To locate the strain along [100] under uniaxial stress giving a volume per atom of 12.301 Å³ (within 0.010 Å³) for Al4Ga4AsN7 (Pm), a series of PET-OMat-S calculations was run in UPET 0.3.1. The grid of settings comprised -1.6, -0.8, 0, +0.8 and +1.6 % only.

The search began at 0 %, where the value was 12.413 Å³. The value obtained so far was too high. Since stretching a crystal usually gives it more volume, the next run used -1.6 %, which gave 12.307 Å³. With this result inside the tolerance, the search ended.